**Screening of crystals of space group Pm-3m for elastic constant C11**

Which of 12 crystals of space group Pm-3m has an elastic constant C11 of 221.44 GPa, within 20.00 GPa? The elastic constant C11 is calculated for one candidate at a time with MACE-MPA-0 in MACE.

For each candidate, the mean nearest-neighbour distance from earlier calculations is as follows.

```json
[
  {"candidate": "ZrHf3N4", "mean nearest-neighbour distance (Å)": 2.2761},
  {"candidate": "Sc3AlO", "mean nearest-neighbour distance (Å)": 2.3801},
  {"candidate": "Nb3AlN4", "mean nearest-neighbour distance (Å)": 2.2031},
  {"candidate": "YB6", "mean nearest-neighbour distance (Å)": 1.8357},
  {"candidate": "Y3AlO", "mean nearest-neighbour distance (Å)": 2.5766},
  {"candidate": "AlNi3C", "mean nearest-neighbour distance (Å)": 2.0395},
  {"candidate": "Ca3SbN", "mean nearest-neighbour distance (Å)": 2.6357},
  {"candidate": "Y3GaO", "mean nearest-neighbour distance (Å)": 2.5517},
  {"candidate": "Nb15Sn", "mean nearest-neighbour distance (Å)": 2.8494},
  {"candidate": "LiNi3C", "mean nearest-neighbour distance (Å)": 2.0335},
  {"candidate": "Y3InO", "mean nearest-neighbour distance (Å)": 2.6112},
  {"candidate": "Na3TlTe3", "mean nearest-neighbour distance (Å)": 3.1741}
]
```

Earlier results for crystals of space group Pm-3m show that those with a larger mean nearest-neighbour distance mostly have a lower elastic constant C11, which guides the choice of candidates. Starting with Y3AlO, the result is 140.63 GPa. Since the value is too low, Sc3AlO follows, with its smaller mean nearest-neighbour distance of 2.3801 Å. The result is 157.42 GPa. Too low, so the search turns to a smaller mean nearest-neighbour distance, choosing Nb3AlN4 (2.2031 Å), which gives 547.50 GPa. From the last two results, a linear estimate gives a mean nearest-neighbour distance of about 2.3511 Å. The closest candidate left is ZrHf3N4 (2.2761 Å), which gives 505.07 GPa. The results so far and the search rule place the sought crystal at a mean nearest-neighbour distance between 2.2761 Å and 2.3801 Å, but none of the remaining candidates falls in this range. The closest result, 157.42 GPa, was obtained for Sc3AlO.